Which of 9 crystals of space group P-3m1 has a band gap of 4.599 eV, within a tolerance of 0.100 eV? To answer this, the band gap is computed for each candidate in turn with PBE+D3 in SIESTA. Previous calculations have established the mean nearest-neighbour distance of each candidate, and these values are summarized in the table.

| candidate | mean nearest-neighbour distance (Å) |
|---|---|
| CaCd2As2 | 2.772 |
| BaMg2Sb2 | 3.026 |
| Li2SnN2 | 2.118 |
| La2O3 | 2.440 |
| MgH2O2 | 1.206 |
| BaAg2S2 | 2.757 |
| Mg2SiO4 | 1.788 |
| CaZn2P2 | 2.530 |
| Lu2O3 | 2.231 |

Prior results for crystals of space group P-3m1 suggest that the band gap is mostly smaller where the mean nearest-neighbour distance is larger, and the search makes use of this relation.

1. The first calculation concerns CaZn2P2 and yields a band gap of 0.926 eV.
2. As the result is too low, MgH2O2 is chosen next, its mean nearest-neighbour distance of 1.206 Å being smaller. It produces 4.509 eV.

This crystal thus satisfies the condition of the search, which ends here.